Which of 12 crystals of four elements had a band gap of 1.82 eV, within 0.07 eV? To find out, we calculated the band gap of one candidate at a time, using sX-LDA in VASP. We did not relax the structures in this step. They had already been relaxed with PBEsol. The table below lists the mean atomic mass of each candidate, which was already known before the search.

```
candidate          mean atomic mass (u)
Pb4Te2SeS (Cm)                    149.4
AlGaAsP (Pmm2)                     50.7
Al2GaAs2P (Imm2)                   50.8
Hg4Te2SeS (Cm)                    146.1
Zn2GePbAs4 (C2)                    88.8
CuAg2AsSe4 (I-4)                   83.8
Zn2GeSnAs4 (I-4)                   77.7
ZnCu2SiS4 (I-4)                    43.6
CuAg2AsSe4 (Ama2)                  83.8
Al2GaBi2P (Imm2)                   95.4
Ba2SrRuSe6 (R-3)                   93.7
Cd4Te2SeS (Cm)                    102.0
```

Our choice was guided by earlier results for crystals of four elements. In those, a higher mean atomic mass had mostly come with a smaller band gap.

As the first candidate we took Zn2GePbAs4. The result was 0.19 eV.

We were below the target. Following the rule of thumb, we tried ZnCu2SiS4, whose mean atomic mass of 43.6 u is lower. The result was 3.06 eV.

A straight line through the last two results put the target at a mean atomic mass of about 63.1 u. Of the candidates left, Al2GaAs2P came nearest (50.8 u), and it gave 1.80 eV.

The value lay within the tolerance, so this crystal was the one, and the search was complete after three runs.